## A search of films that contain scandium by surface energy

The question is which of 14 films that contain scandium has a surface energy of 1.079 J/m², within 0.060 J/m². I calculated the surface energy for one candidate at a time, with PET-OMat-S in UPET 0.3.1. Earlier calculations give the mean nearest-neighbour distance of each candidate. Here they are:

```
candidate         crystal structure    film  mean nearest-neighbour distance (Å)
Sc2Ge2Te4Se(010)                 Cm  11.5 Å                                 2.74
ScIn2N3(100)                 Cmc2_1  16.0 Å                                 2.11
Sc3CoC4(100)                   Immm   8.4 Å                                 1.84
ScAu3(0001)                P6_3/mmc   7.2 Å                                 2.90
Y2Sc3N5(010)                   Immm   7.0 Å                                 2.27
ScBC(11-20)                P6_3/mmc   4.4 Å                                 1.88
ScMnNi2P2(010)               Pmc2_1   6.9 Å                                 2.33
ScCoSi(010)                    Pnma   5.9 Å                                 2.41
ScInS2(11-20)              P6_3/mmc   9.2 Å                                 2.62
ScB2(11-20)                  P6/mmm   6.3 Å                                 1.94
ScBi(001)                 rock salt   5.9 Å                                 2.99
Sc3RuC4(100)                   Immm   6.6 Å                                 1.84
NaLi6Sc(10-10)                 R-3m   4.3 Å                                 2.90
YScN2(110)                   P4/mmm  16.6 Å                                 2.29
```

For films that contain scandium, earlier results link the two properties in opposite directions. Those with a larger mean nearest-neighbour distance mostly have a lower surface energy. I picked candidates on that basis. I started with Sc2Ge2Te4Se(010), which gives 0.102 J/m². The value is too low. Next came Y2Sc3N5(010), with a smaller mean nearest-neighbour distance of 2.27 Å. That gives 1.049 J/m². This is the one. The search among the crystals stops here.